On the choice of biaxial strain in the (110) plane that gives CaC2 (I4/mmm) a desired minimum optical phonon frequency

We ask what biaxial strain in the (110) plane brings the minimum optical phonon frequency of CaC2 (I4/mmm) to 186 cm⁻¹, allowing a deviation of 2 cm⁻¹. The answer is sought through calculations with PBEsol in VASP. Runs are possible at no settings other than -3.6, -2.4, -1.2 and 0 %, so the question can be answered only to within the spacing of this set.

Starting at -2.4 %, one obtains 205 cm⁻¹. The value so far lies above the target, but one run alone does not reveal the direction in which to move, so a second is made at 0 %, giving 234 cm⁻¹. The last two runs, joined by a straight line, suggest that the target is reached at about -4.0 %. We therefore take -3.6 %, the nearest setting, and obtain 187 cm⁻¹. This meets the target 186 cm⁻¹ within the tolerance, which concludes the search after three runs.